Here we search for the pressure that gives KLaHf2O6 (P4/mmm) a mean nearest-neighbour distance of 2.1826 Å, to within 0.0010 Å. The calculations are done with r2SCAN+D3(BJ)-ATM, using the unnamed code. Only the following settings are open to us for calculations: 0, 1.5, 3 and 6 GPa. Any answer must come from one of these.

We begin at 0 GPa. This first run gives 2.2062 Å.

At this point the result is too high. Here a basic fact helps us: pressure usually brings the atoms closer together. Following it, we choose 3 GPa for the next run and obtain 2.1942 Å.

A straight line through the last two runs reaches the target at about 5.9 GPa. The nearest setting available is 6 GPa, and it gives 2.1830 Å.

That result lies within the tolerance, and we can stop here. The search took three runs.